Finding the strain along [001] under uniaxial stress that gives BaSrHf2O6 (Pmm2) a set minimum direct gap

We want the strain along [001] under uniaxial stress at which the minimum direct gap of BaSrHf2O6 (Pmm2) reaches 3.608 eV, within 0.007 eV. PBE calculations in VASP answer this. Our data set gives results at 0, +1.2, +2.4 and +3.6 % only.

The first run, at +3.6 %, gives 3.569 eV.

With the first run placed at the extreme end of the range and its result too low, the search could only move in one direction. +1.2 % was therefore tried next, giving 3.655 eV.

The linear estimate from the last two runs is about +2.5 %. The nearest setting we can use is +2.4 %. The result is 3.608 eV.

That is close enough to 3.608 eV, and we stop here after three runs.